The aim is a lattice parameter a of 5.541 Å for KLaZrTiO6 (P2/m), within 0.004 Å. The pressure required is searched for with PET-OMat-S in UPET 0.3.1. Calculations are available for 0, 1.5, 3, 4.5 and 6 GPa only.

A first run at 4.5 GPa gives 5.559 Å. The result is too high, and pressure usually shortens the lattice parameters. The next setting is therefore 6 GPa, for which 5.540 Å is obtained. With this, the tolerance is satisfied. In total, two runs were made. An interpolation between the runs gives about 5.92 GPa as the setting for exactly 5.541 Å.